Pressure as a control on the density of Cu2Ag2PF (P4mm)

Calculations with LDA in the unnamed plane-wave code are used to determine the pressure at which Cu2Ag2PF (P4mm) has a density of 9.14 g/cm³, to within 0.08 g/cm³. No settings other than 0, 5, 10, 15 and 20 GPa were considered in the runs.

The first run, at 0 GPa, gives 7.56 g/cm³. The current value is too low, and the physics offers a clear guide here: pressure raises the density. Following this, the search turns to 5 GPa, where the value is 8.29 g/cm³.

A straight line through the last two runs reaches the target at about 10.8 GPa. The nearest available setting is 10 GPa, which gives 8.61 g/cm³. Fitting a straight line to the last two results gives an estimate of about 18.3 GPa. The nearest available choice is 20 GPa, where the calculation returns 9.12 g/cm³. With the result now inside the tolerance, the search ends. It required four runs in all.